For TaC (rock salt), the heat capacity at 300 K depends on the share of Ta replaced by Ti. Using PET-OMAD-S in UPET, we search for the share of Ta replaced by Ti that gives 17.71 J/(K·mol of atoms), within 0.05 J/(K·mol of atoms). Consider only 0, 25, 50, 75 and 100 %, since runs at any other setting are not possible here.

The run at 100 % returns 17.49 J/(K·mol of atoms). The first value is too low, and it was obtained at an end of the range. Only one direction is left. Setting 75 % gives 17.73 J/(K·mol of atoms). The tolerance is satisfied, and the search is complete. Interpolated between the runs, the setting for exactly 17.71 J/(K·mol of atoms) is about 77.1 %.